Calculations with PBE in VASP 6.6.1 are used to identify which of 11 lithium-doped crystals that contain oxygen has a substitution energy of 3.495 eV, to within 0.200 eV. They are done one candidate at a time. For each candidate, the change in volume per atom has already been calculated. These values are collected in the following table.

| candidate | crystal structure | defect | change in volume (%) |
|---|---|---|---|
| CdSiO3 | R32 | Li-doped, cell of 40 atoms | −1.884 |
| MgZnGe2O6 | R3 | Li-doped, cell of 40 atoms | −0.256 |
| Mg4SiGeO8 | P3m1 | Li-doped, cell of 28 atoms | 2.259 |
| NaBiO3 | R-3 | Li-doped, cell of 30 atoms | −2.008 |
| Mg3ZnO4 | Cmmm | Li-doped, cell of 32 atoms | −0.941 |
| Cu3AgO2 | R-3m | Li-doped, cell of 24 atoms | −2.812 |
| Mg2ZnO3 | C2/c | Li-doped, cell of 36 atoms | −0.942 |
| CaMg2S3O12 | P6_3/m | Li-doped, cell of 36 atoms | 0.219 |
| NaV2O4 | P2/m | Li-doped, cell of 28 atoms | −1.395 |
| CaCu2O3 | Pmmn | Li-doped, cell of 24 atoms | −0.963 |
| CuO | P4_2/mmc | Li-doped, cell of 32 atoms | −0.713 |

Earlier results for lithium-doped crystals that contain oxygen show that those with a larger change in volume per atom mostly have a higher substitution energy. This guides the choice of the next candidate. For Li-doped Mg2ZnO3, taken first, the result is −0.002 eV. The value is below the target, which points to a larger change in volume per atom. Accordingly, Li-doped CaMg2S3O12 (change in volume per atom 0.219 %) is calculated and gives 3.713 eV. From the last two results, a linear estimate places the target near a change in volume per atom of 0.151 %. Li-doped MgZnGe2O6, with −0.256 %, is the nearest candidate left and gives 3.433 eV. The result falls within the tolerance, and the search among the crystals stops here after three runs.